## Screening crystals of the CsCl type for a desired density

The aim is to find, among 12 crystals of the CsCl type, one with a density of 8.349 g/cm³ within 0.300 g/cm³. Candidates are calculated one at a time with r2SCAN-L in VASP 6.6.1.

Each candidate's mean atomic mass is known beforehand and given in the table.

| candidate | mean atomic mass (u) |
|---|---|
| AlRu | 64 |
| AuPd | 152 |
| AgRu | 104 |
| NbAg | 100 |
| NiGe | 66 |
| VCo | 55 |
| GaCo | 64 |
| HfCo | 119 |
| TiPt | 121 |
| PtRu | 148 |
| NbPt | 144 |
| CdO | 64 |

Within crystals of the CsCl type, earlier data show that crystals with a higher mean atomic mass mostly also have a higher density. This is used to direct the search. The first candidate is AuPd, whose density comes out as 15.058 g/cm³. The value lies above the target. The next candidate has a lower mean atomic mass: NiGe, at 66 u, which gives 8.414 g/cm³. This crystal fulfils the requirement. No further candidates are examined.